### Finding the biaxial strain in the (0001) plane that gives MgZnO2 (R-3m) the wanted mean nearest-neighbour distance

We seek the biaxial strain in the (0001) plane at which MgZnO2 (R-3m) attains a mean nearest-neighbour distance of 2.145 Å to within 0.001 Å, determining it through MACE-MPA-0 calculations in MACE. In practice this question can only be addressed at 0, +0.8, +1.6 and +2.4 %, since these are the only settings at which runs are possible.

The search begins at 0 %, where the result is 2.136 Å. The result so far was too low, and since stretching a crystal usually moves its atoms apart, the next run used +1.6 %, which gave 2.153 Å. On a linear estimate the target lies at about +0.85 %, and at +0.8 %, the nearest setting available, one obtains 2.144 Å. As this result falls within the tolerance around the target of 2.145 Å, the search stopped at this point.